Among 11 crystals of space group Cm, which one has an effective electron mass of 1.307 mₑ, within 0.050 mₑ? Calculations with PBE in CP2K check one candidate at a time. We already have the minimum direct gap of each candidate from earlier calculations. They are listed below.

```
candidate   minimum direct gap (eV)
YSc3Al2N6                     0.732
Al4SbAs2P                     0.960
LiPSe2                        0.297
Lu2TaPO8                      3.326
Sc3AlB2N6                     1.706
Li4SiGeTe6                    1.018
AlGaS3                        1.236
NaLuC4                        3.147
Ti2SnPb3O9                    2.134
ZrTa2HgO8                     1.736
Si5SnC6                       1.660
```

Earlier results for crystals of space group Cm show that a larger minimum direct gap mostly goes with a larger effective electron mass. We use this to choose.

First candidate: YSc3Al2N6. Result: 0.312 mₑ. Below the target. The next candidate, ZrTa2HgO8, has a larger minimum direct gap of 1.736 eV. It gives 0.781 mₑ. The last two results give a straight line. The target lies at a minimum direct gap of about 2.862 eV. Of the candidates left, NaLuC4 is closest (3.147 eV). It gives 0.997 mₑ. The value is too low. A larger minimum direct gap should help, so we try Lu2TaPO8 (3.326 eV). It gives 1.294 mₑ. This crystal fits. The search stops here.